Which volume per atom brings the pressure of Ag (bcc) to -0.8 GPa? We accept anything within 0.8 GPa. To find out, we run revPBE in VASP. There are runs at 16.402, 18.154, 18.639, 19.385, 20.13 and 20.876 Å³. Those are the only settings we can use.

We start at 20.876 Å³. The result is -6.4 GPa.

The value came out too low. What we know is that a smaller volume means a higher pressure. So 18.639 Å³ is the sensible next step. It gives -0.3 GPa.

This is close enough to -0.8 GPa. We are done, after two runs.